Target: a minimum direct gap of 0.747 eV for TiWO5 (Pmm2), within 0.020 eV. Setting: strain along [100] under uniaxial stress. Method: PBE in Quantum ESPRESSO 7.5. Runs can be done only at -2.4, -1.2, 0, +1.2 and +2.4 %, and at no other settings.

The search opens with a run at 0 %. The result is 0.569 eV. The value is too low so far. One run is not enough to tell which direction helps, so we try +2.4 % next, which gives 0.392 eV. Drawing a straight line through the last two results puts the target near -2.4 %. We run the nearest available setting, -2.4 %, and get 0.748 eV. That is within tolerance of the target, so the search stops here after three runs.